### Finding the share of Zn replaced by Mg that gives Zn6Al3GaO12 (Cm) a chosen lattice parameter a

We want to find the share of Zn replaced by Mg at which Zn6Al3GaO12 (Cm) has a lattice parameter a of 27.8519 Å, give or take 0.0300 Å. To do so, we run calculations with MACE-MPA-0 in MACE. The calculations can only be carried out at a fixed set of settings, namely 0, 16.7, 50, 83.3 and 100 %.

Starting at 0 %, the calculation returns 28.1650 Å. The first run already used a setting at one end of the available range, and its result came out too high. That leaves only settings on one side to try, so the next run uses 16.7 %. It gives 28.0958 Å. The last two points, joined by a straight line, suggest about 76 %. So the next run is at 83.3 %, the nearest setting, with a result of 27.6597 Å. A linear estimate from the last two runs puts the target near 54 %. The nearest setting we can use is 50 %, and it yields 27.8531 Å. That result lies within the tolerance, and the search ends here, after four runs.